The target is a volume per atom of 14.755 Å³ within 0.800 Å³. Candidates are 10 crystals of space group I4/mmm, calculated successively with MACE-MPA-0 in MACE 0.3.16.

Already known for all candidates is the mean atomic mass, shown below.

| candidate | mean atomic mass (u) |
|---|---|
| Ce2CuO4 | 58 |
| Co8Pt | 74 |
| SiPb2O4 | 72 |
| ZrTa2N3 | 83 |
| Zr4Bi4C | 135 |
| Sn5Te4 | 123 |
| MgIn2O4 | 45 |
| Co2Pt3Si10 | 66 |
| BaIn4 | 119 |
| RuMo2 | 98 |

Guided by earlier results, in which crystals of space group I4/mmm with a higher mean atomic mass mostly show a larger volume per atom, the search proceeds accordingly.

We start with Zr4Bi4C, whose volume per atom comes out as 32.463 Å³.

Too high. A lower mean atomic mass is needed, so Co8Pt (mean atomic mass 74 u) is calculated, giving 11.546 Å³.

From a straight line through the last two points, the target lies at a mean atomic mass near 83 u. We calculate ZrTa2N3 (83 u) and obtain 11.493 Å³.

The result of ZrTa2N3 moved away from the target, against the rule of thumb, so the mean atomic mass is not all that counts. The search continues. Since the value lies below the target, we turn to RuMo2, whose mean atomic mass is higher at 98 u. It gives 15.179 Å³.

The search ends with RuMo2, whose value of 15.179 Å³ meets the target.